# Which of the crystals that contain zinc has the wanted effective hole mass?

This search covers 14 crystals that contain zinc. The target is an effective hole mass of 1.2 mₑ, within 0.1 mₑ. We run PBE in GPAW for one candidate at a time. The structures used here come from an earlier relaxation with r2SCAN, which is another method. Earlier calculations provide one more number per candidate, the minimum direct gap. See the table.

```json
[
  {"candidate": "Zn4CdSe4S", "structure": "Imm2", "minimum direct gap (eV)": 1.2},
  {"candidate": "ZnGeO3", "structure": "R3c", "minimum direct gap (eV)": 1.8},
  {"candidate": "Mg3Zn5Te8", "structure": "Pm", "minimum direct gap (eV)": 1.5},
  {"candidate": "Zn2Cd3HgTe6", "structure": "Cm", "minimum direct gap (eV)": 0.4},
  {"candidate": "Zn2Cd3HgS6", "structure": "Cm", "minimum direct gap (eV)": 0.9},
  {"candidate": "Zn3Al2S6", "structure": "R3", "minimum direct gap (eV)": 2.6},
  {"candidate": "ZnCd5Se5S", "structure": "Cm", "minimum direct gap (eV)": 0.7},
  {"candidate": "Zn2CdHgS4", "structure": "Cm", "minimum direct gap (eV)": 0.9},
  {"candidate": "Zn4HgTe5", "structure": "I-4", "minimum direct gap (eV)": 0.8},
  {"candidate": "HfZnO3", "structure": "R3c", "minimum direct gap (eV)": 3.6},
  {"candidate": "ZnPb2Te2Se", "structure": "P3m1", "minimum direct gap (eV)": 0.9},
  {"candidate": "ZnS", "structure": "P6_3mc", "minimum direct gap (eV)": 2.2},
  {"candidate": "Zn2CdSnTe2Se2", "structure": "Cmm2", "minimum direct gap (eV)": 1.2},
  {"candidate": "Zn3TeSe2", "structure": "P6_3mc", "minimum direct gap (eV)": 0.6}
]
```

Among crystals that contain zinc, the effective hole mass is mostly larger where the minimum direct gap is larger. This is known from earlier results. We choose candidates with it in mind. We start with Mg3Zn5Te8. Its effective hole mass comes out as 0.3 mₑ. This is too low. So we pick a crystal with a larger minimum direct gap: Zn3Al2S6, with 2.6 eV. It gives 1.2 mₑ. This matches the target of 1.2 mₑ. The search ends here.